Here the task is to tune the pressure until the minimum direct gap of CsLaMoO5 (P4/nmm) is 3.181 eV, within 0.004 eV. The runs are done with PBEsol in GPAW 26.7.0. The available runs cover 0, 3, 6 and 9 GPa, and no other settings.

At 0 GPa, the first calculation gives 3.101 eV. With 3 GPa, the next run gives 3.150 eV. This is the only direction left, because the first run used the last setting at one end of the range and its value was too low.

Fitting a straight line through the last two runs gives about 4.9 GPa for the target. The next run is therefore at 6 GPa, the nearest available setting, and gives 3.172 eV. We are closer now, but still short of the target. Going further to 9 GPa gives 3.181 eV. That meets the target of 3.181 eV within the tolerance, and the search ends.